The aim here is to find the strain along [11-20] under uniaxial stress at which the volume per atom of TiTaW2 (P-3m1) reaches 16.184 Å³ within 0.008 Å³, using PET-OMAD-S calculations in UPET 0.3.1. Runs are available at -1, 0, +1 and +2 % and at no other settings, which means the setting in question can only be one of these.

A first calculation at 0 % yields 16.121 Å³. It is known that stretching a crystal usually gives it more volume. With the current value too low, this pointed the search toward +2 %, and the run there gave 16.200 Å³.

The target now lies between the results at 0 % and +2 %, so the next run is made at +1 %, between the two, and gives 16.158 Å³. The search ended without a setting inside the tolerance. Between the neighbouring settings +1 % and +2 %, the results bracket 16.184 Å³, yet both miss it by too much. The closest is +2 % with 16.200 Å³, while linear interpolation places the target near +1.6 %.